**Tc (hcp): choosing the strain along [1-100] under uniaxial stress to obtain a given volume per atom**

Calculations with UPET 0.3.1, using PET-OMAD-S, are employed to determine the strain along [1-100] under uniaxial stress at which the volume per atom of Tc (hcp) equals 14.104 Å³ to within 0.008 Å³. Calculations are, however, available only at -1.2, 0, +1.2 and +2.4 %, so the answer must be drawn from these settings alone.

Starting at 0 %, one obtains 13.997 Å³.

Because stretching a crystal usually gives it more volume, a value that is too low indicates which side of the range to explore. The next run, at +1.2 %, yields 14.040 Å³.

A straight line through the last two runs reaches the target at about +3.0 %. The nearest available setting is +2.4 %, which gives 14.109 Å³.

As this is within the tolerance of the target, the search is complete, having required three runs in all.